## How to find the strain along [100] under uniaxial stress that gives NiPt3Si3Ge (Pm) a wanted transverse strain

Here we search for the strain along [100] under uniaxial stress that gives NiPt3Si3Ge (Pm) a transverse strain of 0.34 %, with a tolerance of 0.07 %, by running PBEsol calculations in the unnamed plane-wave code. Runs are available at -2, -1, +1 and +2 % and at no other settings.

We start at +1 % and get -0.36 %. Our current value is too low. Because a crystal that is stretched in one direction usually shrinks across it, the next run uses -1 %, and the result is 0.34 %. This result is close enough to the target, so the search stops after two runs.